# Adjustment of pressure to obtain a prescribed volume per atom for Y2Al8Co (P4/mmm)

This section describes a search for the pressure that brings the volume per atom of Y2Al8Co (P4/mmm) to 18.1 Å³, with a tolerance of 0.1 Å³. All runs use PBE in GPAW. Only the settings 0, 5, 10 and 15 GPa are available for runs.

Starting at 5 GPa, the first result is 17.2 Å³.

So far the result is too low. It is known that pressure lowers the volume per atom. The search is therefore moved to 0 GPa, and 18.1 Å³ is obtained. This is within the tolerance around the target of 18.1 Å³, and the search is ended after two runs.